## Searching crystals that contain scandium for a chosen transverse speed of sound

Task: among 12 crystals that contain scandium, find one whose transverse speed of sound is 2.8 km/s, within 0.1 km/s. The transverse speed of sound comes from MACE-MPA-0+D3(BJ) calculations in MACE, done one at a time. For each candidate, the mean atomic mass is already available:

```json
[
  {"candidate": "ScAlGaInO6 (Cm)", "mean atomic mass (u)": 35.25},
  {"candidate": "Lu2ScAlO6 (P-6m2)", "mean atomic mass (u)": 51.79},
  {"candidate": "Ca2ScBiO6 (R-3)", "mean atomic mass (u)": 43.01},
  {"candidate": "ScGaO3 (R3c)", "mean atomic mass (u)": 32.54},
  {"candidate": "LiScNbAlO6 (Pm)", "mean atomic mass (u)": 26.78},
  {"candidate": "ScAl2InSe6 (Cm)", "mean atomic mass (u)": 68.76},
  {"candidate": "YSc2In3N6 (C2/m)", "mean atomic mass (u)": 50.61},
  {"candidate": "YSc7In4N12 (I4mm)", "mean atomic mass (u)": 42.96},
  {"candidate": "LuScTa2O8 (P2)", "mean atomic mass (u)": 59.15},
  {"candidate": "ScGa3O6 (R32)", "mean atomic mass (u)": 35.01},
  {"candidate": "LaYScAlO6 (R3)", "mean atomic mass (u)": 39.57},
  {"candidate": "Lu2ScGaO6 (P-6m2)", "mean atomic mass (u)": 56.06}
]
```

For crystals that contain scandium, earlier results show that the transverse speed of sound is mostly lower where the mean atomic mass is higher. This helps in choosing which candidate to try.

1. The first calculation, for ScGa3O6, gives 3.8 km/s.
2. The result is above the target. A crystal with a higher mean atomic mass is next, Lu2ScAlO6 at 51.79 u, and it gives 3.3 km/s.
3. A straight line through the last two results puts the target at a mean atomic mass of about 68.57 u. Of the remaining candidates, ScAl2InSe6 comes nearest, with 68.76 u, and gives 2.1 km/s.
4. A linear estimate through the last two points gives a mean atomic mass of about 58.86 u. The nearest candidate still untried is LuScTa2O8, at 59.15 u, and it gives 2.8 km/s.

That matches the target of 2.8 km/s, so this is the crystal sought. The search stops here.